Goal: a volume per atom of 27.232 Å³ (within 0.020 Å³) for Al2SbAs (R3m), to be reached by adjusting the strain along [11-20] under uniaxial stress. All runs used PBE in VASP 6.6.1. Runs were possible only at 0, +1, +2 and +3 %.

First run at +1 %: 26.962 Å³. The value so far was too low. Since stretching a crystal usually gives it more volume, the next run used +3 %, on the side this pointed to, and gave 27.227 Å³. The result lay within the tolerance, so the search stopped there.